Which of 16 crystals of four elements has a minimum direct gap of 1.03 eV, within 0.10 eV? Minimum direct gap is calculated for one candidate at a time with PBEsol in GPAW. For each candidate, the volume per atom from earlier calculations is listed below.

| candidate | volume per atom (Å³) |
|---|---|
| Ca6Sb3Br2Cl (P31m) | 34.30 |
| AlCuSeS (Cc) | 19.72 |
| LiInPI (R3m) | 24.38 |
| Zn3CdSO3 (Pm) | 14.74 |
| K4HgCS (R3m) | 29.82 |
| SrCdAsI (Pmm2) | 40.52 |
| MgHfAl2O6 (P4/mmm) | 9.55 |
| PbSbAsO6 (P312) | 13.69 |
| Zr2HfTiO8 (C222) | 13.38 |
| Na3SeO4F (I4/mcm) | 12.93 |
| Al2CuAgTe4 (I-4) | 28.29 |
| ZrSnPb2O6 (I4/m) | 13.62 |
| BaCaTi2O6 (Pm) | 12.15 |
| MgInSe2I (P2/m) | 28.33 |
| CdAgPO4 (Cmcm) | 12.37 |
| Sc3AlIn2N6 (C2/m) | 11.15 |

In earlier results for crystals of four elements, volume per atom and minimum direct gap mostly move in opposite directions: a larger volume per atom means a smaller minimum direct gap. This informs which candidate is tried.

Candidate 1: ZrSnPb2O6, result 2.31 eV. Since the value is above the target, LiInPI is chosen for its larger volume per atom (24.38 Å³). Result: 1.01 eV. This is the crystal being searched for, and the search ends.